## Determination of the strain along [010] under uniaxial stress at which AlGa3As3P (Amm2) attains a specified mean nearest-neighbour distance

This entry determines, by calculations with GFN1-xTB in tblite 0.8.0, the strain along [010] under uniaxial stress that brings the mean nearest-neighbour distance of AlGa3As3P (Amm2) to 2.4331 Å within 0.0009 Å. Calculations are available at the following settings only: -1.6, -0.8, 0, +0.8 and +1.6 %.

A first run at +1.6 % gives 2.4371 Å.

The last value was too high, and stretching a crystal usually moves its atoms apart. Accordingly, 0 % is tried next and yields 2.4282 Å.

Drawing a straight line through the two latest results gives roughly +0.88 %. The run is made at +0.8 %, the nearest available, and returns 2.4329 Å.

This falls within the tolerance of the target, so the search ends.